At which share of Ga replaced by In does the volume per atom of AlGa2P3 (Imm2) hit 22.8 Å³, within 0.2 Å³? We find out by running PET-OMAD-S calculations in UPET. For this study, runs are limited to 0, 25, 50, 75 and 100 %, with nothing in between.

Starting point: 0 %, which gives 20.2 Å³. The starting run used an end-of-range setting, and the result undershot. Only one side is left to try, so 25 % comes next, with a result of 21.0 Å³. From the last two runs, a linear estimate lands at about 81 %. The closest setting we can use is 75 %. Result: 22.7 Å³. This one is within tolerance. 75 % gives 22.7 Å³ against a target of 22.8 Å³, found in three runs.